Among 11 films that contain selenium, we look for one with an ionisation energy of 4.6 eV, within 0.1 eV, calculating each candidate separately with PBEsol in VASP. For each candidate, the mean nearest-neighbour distance is already available from earlier calculations.

<table>
<tr><th>candidate</th><th>crystal structure</th><th>film</th><th>mean nearest-neighbour distance (Å)</th></tr>
<tr><td>MgCd3Se3S(11-20)</td><td>R3m</td><td>4.2 Å</td><td>2.50</td></tr>
<tr><td>Zn4SeS3(010)</td><td>Cm</td><td>9.6 Å</td><td>2.30</td></tr>
<tr><td>ZnCdSe2(11-20)</td><td>P3m1</td><td>4.1 Å</td><td>2.42</td></tr>
<tr><td>MgCdSeS(11-20)</td><td>–</td><td>8 Å, Se at the surface</td><td>2.46</td></tr>
<tr><td>MgZn3CdSe5(11-20)</td><td>R3m</td><td>8.2 Å</td><td>2.43</td></tr>
<tr><td>Mg3Se2S(10-10)</td><td>P-3m1</td><td>6.6 Å</td><td>2.44</td></tr>
<tr><td>ZnHgSeS(11-20)</td><td>P3m1</td><td>4.1 Å</td><td>2.33</td></tr>
<tr><td>Sc2TeSe2(100)</td><td>I-4m2</td><td>8.2 Å</td><td>2.60</td></tr>
<tr><td>Pb2SeS(100)</td><td>P4/nmm</td><td>8.6 Å</td><td>2.79</td></tr>
<tr><td>RbGdSe2(11-20)</td><td>R-3m</td><td>4.2 Å</td><td>2.90</td></tr>
<tr><td>HgPb3Te3Se(010)</td><td>Amm2</td><td>6.1 Å</td><td>2.82</td></tr>
</table>

Among films that contain selenium, a larger mean nearest-neighbour distance mostly goes with a lower ionisation energy, according to earlier results. The search uses this to choose the next candidate.

1. The first candidate is ZnCdSe2(11-20), and its ionisation energy comes out as 6.0 eV.
2. To bring the value down, the search moves to a larger mean nearest-neighbour distance. With 2.82 Å, HgPb3Te3Se(010) is chosen, and it gives 4.5 eV.

With this result, the search has found its crystal after two runs.